Choice of pressure for a set lattice parameter a of ZrSnSe4 (Cmmm)

The question is at which pressure the lattice parameter a of ZrSnSe4 (Cmmm) reaches 8.869 Å, within 0.010 Å. Calculations with r2SCAN in VASP answer it. Runs are available only at the following settings: 0, 1.5, 3, 4.5 and 6 GPa.

At 0 GPa the result is 9.006 Å. The result up to now is too high. The relevant fact is that pressure usually shortens the lattice parameters. This points toward 1.5 GPa. At 1.5 GPa the value is 8.936 Å. A linear estimate from the last two runs puts the target near 2.9 GPa. The run is made at 3 GPa, the closest setting. The result is 8.875 Å. The result at 3 GPa is 8.875 Å. This satisfies the target of 8.869 Å. The search took three runs.